Finding the biaxial strain in the (100) plane that gives Zn2GaCuTe4 (I-42m) a chosen mean nearest-neighbour distance

At which biaxial strain in the (100) plane does the mean nearest-neighbour distance of Zn2GaCuTe4 (I-42m) reach 2.5977 Å, within 0.0010 Å? Calculations with r2SCAN in the unnamed code answer this. The possible settings are -1.6, -0.8, 0, +0.8 and +1.6 %. Values between them were not calculated.

The search starts at 0 %. This gives 2.6034 Å. So far the value was too high. The search moved to -1.6 % because stretching a crystal usually moves its atoms apart. This run gave 2.5913 Å. The last two runs define a straight line. It meets the target at about -0.75 %. The next run is at -0.8 %, the nearest setting. The result is 2.5973 Å. The result lies within the tolerance. No further runs were needed.

A full list of the runs follows. The table keeps the order in which they were made.

```
strain (%),mean nearest-neighbour distance (Å)
0,2.6034
-1.6,2.5913
-0.8,2.5973
```